# How to find the biaxial strain in the (111) plane that gives BaB6 (Pm-3m) a wanted volume per atom

Using PET-OMat-S in UPET, we calculate the volume per atom of BaB6 (Pm-3m) at several settings of the biaxial strain in the (111) plane, looking for the one that gives 10.92 Å³ within 0.04 Å³. Runs are available at -1.5, 0, +1.5 and +3 % and at no other settings.

A first calculation at 0 % yields 11.17 Å³. It helps to recall that stretching a crystal usually gives it more volume. With the value too high, this points us toward -1.5 %, which gives 10.91 Å³. This is within the tolerance of the target, so the search ends here after two runs. An interpolation between the runs puts the exact target of 10.92 Å³ at about -1.44 %.